**CaS (rock salt): search over share of Ca replaced by Pb for a target Young's modulus**

The question was at which share of Ca replaced by Pb the Young's modulus of CaS (rock salt) came to 86.21 GPa, within 2.00 GPa. This was answered by PET-OMAD-S calculations in UPET. Only the settings 0, 25, 50, 75 and 100 % were available for runs.

The series began at 100 %, with a result of 65.36 GPa. The first run had used a setting at one end of the range, and its result was too low. Only settings on one side were left, so 50 % came next. It gave 79.18 GPa. Fitting a straight line to the last two runs gave about 25 %. The closest setting on hand, 25 %, was run next and gave 86.92 GPa. The result lay within the tolerance, so the search stopped there.